Search over share of S replaced by Se for a given band gap of MoTeS (single layer)

The question addressed here is at which share of S replaced by Se the band gap of MoTeS (single layer) comes to 1.258 eV, allowing a deviation of 0.005 eV. Calculations with PBE, run in GPAW, are used to answer it. Because runs are possible only at 0, 25, 50, 75 and 100 %, any setting outside this list lies beyond what the data set can address.

At 25 %, the starting point, the calculation yields 1.100 eV. Because the value falls short of the target and the right direction cannot be told from a single run, a second run is placed at 75 %, with the result 1.259 eV. This meets the target of 1.258 eV within the tolerance, and the search stopped after two runs in total.